The question here: at what share of K replaced by Na does the lattice parameter c of K2TeO3 (P-3) reach 6.3629 Å, within 0.0400 Å? We answer it with MACE-MPA-0 calculations in MACE. Calculations can be done at 0, 25, 50, 75 and 100 % and at no other settings.

A first run at 0 % comes out at 7.1142 Å.

We started at the edge of the range and landed too high. From here the search can only go one way, so we try 25 %. This gives 6.8529 Å.

A linear estimate from the last two points puts the target near 72 %, so we run at 75 %, the closest setting, and get 6.4841 Å.

A straight line through the last two runs reaches the target at about 91 %. The nearest available setting is 100 %, and it gives 6.3792 Å.

This lands close enough to 6.3629 Å, and we stop.